The question is at which biaxial strain in the (0001) plane the density of AlGa2N3 (P3m1) reaches 5.05 g/cm³, within 0.01 g/cm³. I answered it with calculations using PBEsol in VASP. The available runs are at -1, 0, +1 and +2 %, and computing at any other setting was not possible.

A first run at 0 % yields 5.21 g/cm³. The value so far is too high. Since stretching a crystal usually lowers its density, the next setting to try is +1 %, which gave 5.13 g/cm³. Drawing a straight line through the last two points puts the target near +2.0 %. At +2 %, the closest setting available, the result is 5.05 g/cm³. With that, the target is met within tolerance and no further runs are needed.